Candidates with a given volume per atom from crystals of space group Fm-3m

Using PBE in the unnamed plane-wave code, the volume per atom is calculated candidate by candidate until one of the 14 crystals of space group Fm-3m comes within 0.80 Å³ of 13.08 Å³. Below, each candidate is shown with its mean atomic mass, which is available in advance.

```
candidate   mean atomic mass (u)
ZnS3                        40.4
BaNbI6                     124.0
Rb2AlAuBr6                  87.4
Mn3Si                       48.2
Zn3H                        49.3
SnSe3                       88.9
CaB3                        18.1
Sn3O                        93.0
Ca7CuF16                    27.0
LiGe6As8                    69.5
Ba2CeSnO6                   62.9
MoSi6                       37.8
YbH3                        44.0
SiTe3                      102.7
```

The choice of candidates follows a pattern seen in earlier results for crystals of space group Fm-3m: a higher mean atomic mass mostly comes with a larger volume per atom.

First in line is LiGe6As8, with a volume per atom of 28.51 Å³. Too high. The search turns to MoSi6, whose mean atomic mass of 37.8 u is lower, and finds 20.89 Å³. The result exceeds the target. Moving to a lower mean atomic mass, the next candidate is CaB3 (18.1 u), which gives 10.95 Å³. Following a straight line through the previous two results, a mean atomic mass of about 22.3 u should hit the target. The candidate nearest to that is Ca7CuF16 (27.0 u), giving 13.58 Å³. The search ends here, since this crystal meets the target of 13.08 Å³.